At which strain along [0001] under uniaxial stress does the volume per atom of Si2Ge5Sn (P3m1) reach 23.10 Å³, within 0.01 Å³? r2SCAN+D3(BJ) calculations in VASP answer this. The entries for this crystal cover -1.5, -1, -0.5 and 0 % and no other settings.

A first calculation at 0 % yields 23.25 Å³. The value so far is too high. Since stretching a crystal usually gives it more volume, the next run uses -1 %, which gives 23.09 Å³. The result lies within the tolerance, and the search stops here.